The question is at which pressure the volume per atom of AlIr (CsCl type) reaches 12.96 Å³, within 0.02 Å³. I answered it with SCAN calculations in GPAW. Settings other than 0, 2.5, 5 and 7.5 GPa cannot be run.

The first setting is 0 GPa. The result is 13.08 Å³. The value so far is too high. Since pressure lowers the volume per atom, the next run was 2.5 GPa, which gave 12.96 Å³. This lies within the tolerance of the target, which ends the search.